The aim is to find the pressure at which NaF (rock salt) reaches a band gap of 6.481 eV, to within 0.020 eV. We use PBE calculations, run in Elk. The crystal structures used here had been relaxed beforehand with PBEsol. We can only run the calculation at 0, 1.5, 3 and 4.5 GPa.

We start at 0 GPa, which gives 6.319 eV. A first run at the outermost setting gave a value that was too low. The only way to go from there is toward the other end, so we tried 3 GPa next and got 6.610 eV. Drawing a straight line through the last two results puts the target at about 1.7 GPa. We run at 1.5 GPa, the closest setting available, and get 6.469 eV. That is within the tolerance, so the search stops here.